Finding the strain along [100] under uniaxial stress at which Si3SnO8 (Cmmm) reaches the wanted minimum direct gap

Using SCAN in VASP, I looked for the strain along [100] under uniaxial stress that brings the minimum direct gap of Si3SnO8 (Cmmm) to 4.186 eV, to within 0.010 eV. I should say that runs are possible at -1.2, 0, +1.2 and +2.4 % and at nothing in between.

The first run, at +1.2 %, gave 4.226 eV. This is above the target, but a single run doesn't show which way to move. A second run at -1.2 % gave 4.338 eV. The linear estimate from the two latest runs is about +2.1 %. At +2.4 %, the nearest setting available, the result was 4.163 eV. The search ends without a setting that meets the tolerance. The target of 4.186 eV falls between the results for +1.2 % and +2.4 %, which are neighbours among the available settings, yet neither is close enough. The nearer one is +2.4 %, with 4.163 eV, and a straight line between the two results reaches the target at about +2.0 %.

For reference, this is the full list of runs, in the same order as they were carried out.

```
strain (%)  minimum direct gap (eV)
1.2                           4.226
-1.2                          4.338
2.4                           4.163
```